A search among phosphorus-doped crystals for a prescribed maximum gap near the Fermi level

Calculations with r2SCAN, performed in the unnamed code for one candidate at a time, are used to find which of 14 phosphorus-doped crystals has a maximum gap near the Fermi level of 0.5 eV to within 0.1 eV. The candidates and their change in volume per atom, as known from earlier calculations, are given in the table below.

```
candidate    crystal structure                     defect  change in volume (%)
AgSbO3                   Fd-3m  P-doped, cell of 40 atoms                 -4.18
CsIO3                      R3m  P-doped, cell of 45 atoms                  4.02
BiVO4                 I4_1/amd  P-doped, cell of 36 atoms                  6.21
ZnTe               zinc blende  P-doped, cell of 32 atoms                  1.32
SrZrO3                    Pnma  P-doped, cell of 40 atoms                  3.29
Al6Ge5                    R-3c  P-doped, cell of 66 atoms                 -0.39
HfO2                      Pbca  P-doped, cell of 48 atoms                  3.02
Al2In2SbAs3               Pmm2  P-doped, cell of 32 atoms                 -0.65
CsBe2BO3F2                 R32  P-doped, cell of 36 atoms                  4.21
IrSnSe                  P2_1/c  P-doped, cell of 36 atoms                 -1.13
ZnO                  rock salt  P-doped, cell of 54 atoms                  2.74
MgCdS2                    P3m1  P-doped, cell of 36 atoms                  0.21
SrCa4O5                   C2/m  P-doped, cell of 30 atoms                  5.22
Si7Ge3                      Cm  P-doped, cell of 30 atoms                 -0.81
```

For phosphorus-doped crystals, earlier results indicate that the maximum gap near the Fermi level is mostly larger where the change in volume per atom is larger. This trend is used to choose the next candidate.

The search begins with P-doped ZnO, which gives 0.7 eV. Since the result is too high, the search moves to a smaller change in volume per atom. The candidate P-doped ZnTe, whose change in volume per atom is 1.32 %, gives 1.2 eV. Against the expected tendency, P-doped ZnTe gives a value further from the target. This shows that the change in volume per atom alone does not determine the outcome, and the search proceeds. Since the result is too high, the search moves to a smaller change in volume per atom. The candidate P-doped IrSnSe, whose change in volume per atom is -1.13 %, gives 0.2 eV. A linear estimate from the two latest results gives a change in volume per atom of approximately -0.39 %. Of the candidates not yet calculated, P-doped Al6Ge5 lies nearest at -0.39 %, and it yields 0.6 eV. It is thus the crystal that was sought, and the search ends here.